The task is to find, among 15 crystals of space group P4/nmm, one with a maximum zone-centre phonon frequency without LO shift of 227.4 cm⁻¹ ± 20.0 cm⁻¹. Candidates are calculated one by one with PBEsol in VASP 6.6.1. The mean atomic mass of each candidate is listed below. These values are already known.

\begin{tabular}{lr}
\hline
candidate & mean atomic mass (u) \\
\hline
LaCuSeO & 74.36 \\
RuWN & 99.64 \\
NaMgBi & 85.42 \\
BaHI & 88.41 \\
SrAgSF & 61.64 \\
LaGaRu & 103.23 \\
SrCdF4 & 46.00 \\
BaICl & 99.89 \\
TiSiSe & 51.64 \\
KCdP & 60.83 \\
MgInBi & 116.03 \\
LaTeF & 95.17 \\
MgGaN & 36.01 \\
HfTiC2 & 62.59 \\
PtRu & 148.07 \\
\hline
\end{tabular}

In crystals of space group P4/nmm, mean atomic mass and maximum zone-centre phonon frequency without LO shift mostly move in opposite directions, according to earlier results. So a higher mean atomic mass points to a lower maximum zone-centre phonon frequency without LO shift. This guides the choice.

1. TiSiSe goes first and gives 402.7 cm⁻¹.
2. The value is too high. So the next pick is LaCuSeO, whose mean atomic mass is higher, at 74.36 u. It gives 437.1 cm⁻¹.
3. This is a step away from the target, contrary to the rule of thumb. The mean atomic mass of LaCuSeO did not predict it well. The search continues. To bring the result down, a crystal with a higher mean atomic mass is chosen, namely LaGaRu at 103.23 u, and it yields 235.8 cm⁻¹.

This is the crystal sought. The search took three runs.